Density of Ni3Cu3Sn2 (Amm2) as a function of biaxial strain in the (001) plane

At which biaxial strain in the (001) plane does the density of Ni3Cu3Sn2 (Amm2) reach 9.458 g/cm³, within 0.010 g/cm³? Calculations with PBEsol in VASP 6.6.1 are used to find out. For this, the options are -1.5, -0.75, 0, +0.75 and +1.5 %, with nothing outside that list.

At 0 %, the first result is 9.605 g/cm³.
The value so far is too high. Since stretching a crystal usually lowers its density, the next run uses +1.5 %, which gives 9.461 g/cm³.
This is close enough to 9.458 g/cm³, and the search ends.